Setting the band gap of TeSe5 (C2) by adjusting the pressure

Question: at which pressure does the band gap of TeSe5 (C2) reach 0.36 eV, within 0.03 eV? Calculations with r2SCAN in VASP answer it. The geometries used here were relaxed with PBE beforehand. Calculations can be done at 0, 1.5, 3 and 4.5 GPa and at no other settings.

The search starts at 0 GPa, which gives 1.01 eV. Because the first run already sits at the end of the available range and its result is too high, the search continues on the one remaining side with 3 GPa, which yields 0.50 eV. A straight line through the last two runs reaches the target at about 3.8 GPa. The nearest available setting, 4.5 GPa, gives 0.36 eV. The result is within tolerance, which ends the search after three runs.